**Screening crystals that contain sulfur for a set minimum direct gap**

Here we ask which of 11 crystals that contain sulfur comes within 0.09 eV of a minimum direct gap of 0.41 eV. Calculations with r2SCAN in VASP are run for one candidate after another.

For every candidate, the mean atomic mass is known in advance and listed below.

```
candidate     structure  mean atomic mass (u)
KHf2BiS6         P4/mmm                  79.7
VCu3SeS3            R3m                  52.1
Cd4TeS3           P-4m2                  84.2
ScTlS2         P6_3/mmc                  78.4
BeS           rock salt                  20.5
SnPbTeS             R3m                 121.4
PdSnS            Pca2_1                  85.7
Li4Cd2GeSnS8         Pm                  43.8
NaBiS2             R-3m                  74.0
Pb2SeS             C2/m                 131.4
Ge3Sn2Te3S2          Cm                  90.2
```

When choosing among crystals that contain sulfur, it helps that a higher mean atomic mass has mostly gone with a smaller minimum direct gap in earlier results for such crystals. We let this guide the search.

Our first calculation is for VCu3SeS3, with a result of 1.48 eV. The result is above the target. We therefore move to a higher mean atomic mass and try ScTlS2 (78.4 u), which gives 2.00 eV. ScTlS2 did not behave as the rule of thumb suggested: its result moved away from the target. So the mean atomic mass is not the whole story, and we keep searching. We are too high, which points to a crystal with a higher mean atomic mass. With 121.4 u, SnPbTeS fits, and it gives 0.41 eV. This is the crystal that meets the target, found after three runs.